From 11 crystals of space group Pmn2_1, a crystal is to be identified whose Debye temperature is 325.4 K, within 8.0 K. The Debye temperature is obtained one candidate at a time from SevenNet-0 calculations in SevenNet. The table below lists the volume per atom of each candidate, as obtained in earlier calculations.

| candidate | volume per atom (Å³) |
|---|---|
| AlCuTe2 | 28.1 |
| NiRuSi2 | 13.0 |
| Ti2Co2SiGe | 13.4 |
| TiCo2MoSi2 | 12.8 |
| NiPtSiGe | 14.5 |
| Mo2AsP | 15.9 |
| PdPtSi2 | 15.2 |
| In2SeS | 26.9 |
| CoPtSiGe | 14.2 |
| Pd2SiGe | 15.7 |
| PtIrSi2 | 15.0 |

The choice is guided by earlier results for crystals of space group Pmn2_1: where the volume per atom is larger, the Debye temperature mostly takes a smaller value.

1. The first candidate is AlCuTe2, whose Debye temperature comes out as 192.6 K.
2. The result lies below the target. The next choice is therefore Mo2AsP, whose volume per atom of 15.9 Å³ is smaller. Its result is 326.1 K.

This crystal therefore satisfies the condition, and the search ends after two runs.